A target minimum direct gap among crystals of three elements

Which of 15 crystals of three elements has a minimum direct gap of 1.309 eV, within 0.100 eV? Candidates are calculated one at a time, using r2SCAN in the unnamed code. Known values of the mean nearest-neighbour distance, from earlier calculations, are as follows:

```
candidate  structure  mean nearest-neighbour distance (Å)
ScTlS2      P6_3/mmc                                 2.75
ZrSiC2           R3m                                 1.97
Na3Ag2Cl5       Immm                                 2.78
Ag3IBr2        P-3m1                                 2.93
ZnBeSe2       Pmc2_1                                 2.29
NbVO5             Cm                                 1.76
Zr3GeO8         Pmmm                                 2.13
YGaO3           R-3c                                 2.01
GaCuO2      P6_3/mmc                                 1.88
MgZn4S5         Imm2                                 2.34
CaSO4           Cmcm                                 1.62
Na2Si2O5      P4/mmm                                 1.87
Pb2SeS          P2/m                                 3.02
Al5InAs6        P31m                                 2.47
NaBiO2          R-3m                                 2.44
```

The choice is guided by earlier results for crystals of three elements. There, a larger mean nearest-neighbour distance usually means a smaller minimum direct gap.

The first candidate is YGaO3. Its minimum direct gap comes out at 4.942 eV. Too high. Ag3IBr2, with a larger mean nearest-neighbour distance of 2.93 Å, comes next. It yields 1.369 eV. This is the crystal sought. The search ends.